Here the search is over 9 films with (100) faces that contain germanium for a density of states near the Fermi level of 0.472 states/eV per atom, allowing 0.010 states/eV per atom. The calculations are done one at a time with PBE in CP2K 2026.2. For each candidate we already have the mean nearest-neighbour distance from earlier calculations:

| candidate | crystal structure | film | mean nearest-neighbour distance (Å) |
|---|---|---|---|
| TiGeSb(100) | – | 7 Å, Sb at the surface | 2.704 |
| LuTi2Ge2Sb(100) | – | 7 Å, Lu at the surface | 2.683 |
| NiPdGe2(100) | Pmn2_1 | 7.1 Å | 2.408 |
| WGe2(100) | I4/mmm | 10.0 Å | 2.671 |
| PtGe(100) | Pnma | 11.6 Å | 2.516 |
| NiGe(100) | Pnma | 10.8 Å | 2.386 |
| WSiGe(100) | I4mm | 4.9 Å | 2.527 |
| Hf2Si3Ge(100) | C2 | 6.6 Å | 2.640 |
| Co2Ni3Pd5Ge10(100) | – | 9 Å, Co at the surface | 2.405 |

Among films with (100) faces that contain germanium, the earlier results show a trend: a larger mean nearest-neighbour distance mostly comes with a higher density of states near the Fermi level. This tells us where to look.

For the first calculation I took Co2Ni3Pd5Ge10(100). The result is 0.618 states/eV per atom.

This is too high. Going to a smaller mean nearest-neighbour distance leads to NiGe(100), at 2.386 Å, which gives 0.466 states/eV per atom.

So this is the one, and the search ends after two runs.